The maximum zone-centre phonon frequency without LO shift of VC (WC type) is to reach 507.03 cm⁻¹, within 0.90 cm⁻¹, by a suitable choice of biaxial strain in the (0001) plane. Calculations with r2SCAN in VASP 6.6.1 find it. The available settings are limited to -2, -1, 0, +1 and +2 %.

We begin at 0 % and obtain 512.43 cm⁻¹. Too high. A single run does not tell the direction, so we try -1 % as well and get 515.27 cm⁻¹.

By a straight line through the last two runs, the target lies at about +1.9 %. Running +2 %, the closest available, yields 500.75 cm⁻¹. The last two runs, joined by a straight line, meet the target at about +0.7 %. At +1 %, the nearest setting, the result is 507.37 cm⁻¹. This is within the tolerance, and the search stops here, after four runs.

The following table summarizes every run described above, in order.

```
strain (%),"max. phonon at Γ, no LO shift (cm⁻¹)"
0,512.43
-1,515.27
2,500.75
1,507.37
```